How the share of Cd replaced by Zn must be set to reach the wanted band gap in CdTe (zinc blende)

We seek the share of Cd replaced by Zn at which CdTe (zinc blende) has a band gap of 1.062 eV (tolerance 0.030 eV). The band gap is calculated with PBEsol, using GPAW 26.7.0. The available settings are 0, 25, 50, 75 and 100 %. Runs cannot be performed anywhere else.

At 25 % the result is 0.783 eV. The result is too low. To find the direction a second run is needed: at 75 % it gives 1.045 eV. This falls within the tolerance, which ends the search.